Among 12 crystals of space group Pm, the aim is a band gap of 3.852 eV within 0.090 eV. Candidates are calculated one after another with HSE06@PBE in GPAW. Structural relaxation preceded the calculations and was done with LDA. For each candidate, the table gives the known mean atomic mass.

| candidate | mean atomic mass (u) |
|---|---|
| Zn5Cd3S8 | 57.54 |
| Cd8Se7S | 92.76 |
| Ta3NbO10 | 56.84 |
| Zn3BeCd4O8 | 48.92 |
| Nb3Al2GaN8 | 36.75 |
| Si2Ge3SnN8 | 36.06 |
| HfGe3Sn4N8 | 61.45 |
| Mg3Cd4HgSe8 | 84.68 |
| Mg3Cd4HgS8 | 61.23 |
| YAlGa2N4 | 38.92 |
| Zn5Cd2HgS8 | 63.05 |
| Mg3Cd4HgTe8 | 109.00 |

Earlier results for crystals of space group Pm show that those with a higher mean atomic mass mostly have a smaller band gap. This guides the choice of candidates.

The first candidate is Zn5Cd2HgS8, with a band gap of 2.381 eV.

This is too low, so a crystal with a lower mean atomic mass comes next: Si2Ge3SnN8, whose mean atomic mass is 36.06 u. It gives 3.882 eV.

Since the result falls within the tolerance of the target, this crystal is the answer and the search ends.